# Biaxial strain in its plane required for a target film height in HfTaSn2S8 (single layer)

This record addresses the following question: at which biaxial strain in its plane does the film height of HfTaSn2S8 (single layer) reach 3.05 Å, within 0.01 Å? The answer is determined by calculations with PET-OMat-S in UPET. Results exist for the settings -1.5, -0.75, 0, +0.75 and +1.5 % only. Intermediate settings were not computed.

Starting at 0 %, the value obtained is 2.99 Å. As the result falls short of the target and its dependence is not yet known, a further run is made at +1.5 %. It gives 2.94 Å.

A linear estimate from the last two results places the target near -1.80 %. The closest setting, -1.5 %, gives 3.04 Å. The search therefore ends, having required three runs in total.